**Dependence of the mean nearest-neighbour distance of SnPb6S7 (R-3) on the strain along [11-20] under uniaxial stress**

The question here is which strain along [11-20] under uniaxial stress gives SnPb6S7 (R-3) a mean nearest-neighbour distance of 2.9089 Å, within 0.0005 Å. It is answered by a series of PET-OMAD-S calculations in UPET. Calculations are available only at the settings -3, -2, -1 and 0 %.

Starting at 0 %, the calculation produces 2.9120 Å. The value so far is too high. Since stretching a crystal usually moves its atoms apart, the next run used -2 %, which gave 2.9054 Å. From the last two runs, a linear estimate puts the target at roughly -0.9 %. At -1 %, the nearest setting available, the result is 2.9089 Å. Since this value is within the tolerance of the target value, no further runs are needed.